### Finding the pressure that gives TiAl (P4/mmm) a chosen basal-plane phonon-limited resistivity at 300 K

This record follows a search for the pressure that brings the basal-plane phonon-limited resistivity at 300 K of TiAl (P4/mmm) to 11.76 μΩ cm, within 0.20 μΩ cm. All runs used r2SCAN in the unnamed plane-wave code. Keep in mind that runs exist for 0, 5, 10, 15 and 20 GPa only.

The search begins with a run at 0 GPa. The result is 14.51 μΩ cm. The first run was made at an extreme setting, and the result was above the target. Only one side of the range is left to try. With 10 GPa the value is 12.52 μΩ cm.

From a linear estimate based on the last two runs, the target should lie at about 13.8 GPa. Running at 15 GPa, the closest available setting, gives 11.88 μΩ cm. The result lies within the tolerance, and no further runs are needed.